### Setting the mean nearest-neighbour distance of InSe (single layer) by variation of biaxial strain in its plane

A search was made for the biaxial strain in its plane that brought the mean nearest-neighbour distance of InSe (single layer) to 2.73 Å, within 0.01 Å, using calculations with SevenNet-0 in SevenNet 0.13.0. No settings other than 0, +1.2, +2.4 and +4.8 % could be used for the runs.

Starting at 0 %, the calculation gave a value of 2.69 Å. The current value was too low, and because stretching a crystal usually moves its atoms apart, the search turned to the side this implied. At +1.2 % the result was 2.70 Å. From a linear estimate based on the last two runs, the target was expected at about +4.8 %. The next run, at +4.8 %, gave 2.73 Å. The search was completed at +4.8 %, where the value of 2.73 Å met the target.